This section identifies a crystal among 13 crystals that contain phosphorus whose density equals 3.6 g/cm³ within 0.1 g/cm³. Each candidate is calculated in turn with MACE-MPA-0 in MACE 0.3.16.

The candidates and their known mean atomic mass are as follows.

```
candidate            mean atomic mass (u)
AlTlP2 (R3m)                           73
Al2Ga2PN3 (Fmm2)                       33
Ag10P2S8ICl3 (Cm)                      68
Al4SbAs2P (Pmm2)                       51
CaZrPI (R3m)                           72
In5P3N2 (R3m)                          70
Sr2ZrHfP4 (P-1)                        71
Ga2SbP (P-4m2)                         73
Ti4Al2PC (P-3m1)                       36
In4SbAsP2 (P-4m2)                      90
Al8In2As5P5 (Cm)                       49
Ba2Pd4SbAsP2 (I4mm)                    96
SiGe2P4 (P2_1/m)                       42
```

We select candidates using earlier results for crystals that contain phosphorus, in which a higher mean atomic mass mostly accompanies a higher density.

1. The search begins with Ag10P2S8ICl3, which yields 4.9 g/cm³.
2. The value exceeds the target. We therefore choose SiGe2P4, whose mean atomic mass is lower at 42 u, and obtain 3.1 g/cm³.
3. From a straight line through the two most recent results, the target corresponds to a mean atomic mass of about 49 u. The closest remaining crystal is Al8In2As5P5 (49 u), with a result of 3.5 g/cm³.

This crystal fulfils the criterion, which concludes the search.